Task: find the pressure at which the isotopically pure lattice thermal conductivity at 300 K of GaAlAs2 (P-4m2) reaches 36.95 W/(m K), within 0.06 W/(m K). Calculations with PBEsol in GPAW answer this. Runs are possible only at 0, 1, 2 and 3 GPa.

Starting at 0 GPa yields 36.19 W/(m K).

Run one took an extreme setting and fell short. Settings on one side are all that is left. Trying 2 GPa gives 37.45 W/(m K).

The last two results, joined by a straight line, point to about 1.2 GPa. At 1 GPa, the closest setting, the value is 36.98 W/(m K).

Close enough to 36.95 W/(m K). The search stops after three runs.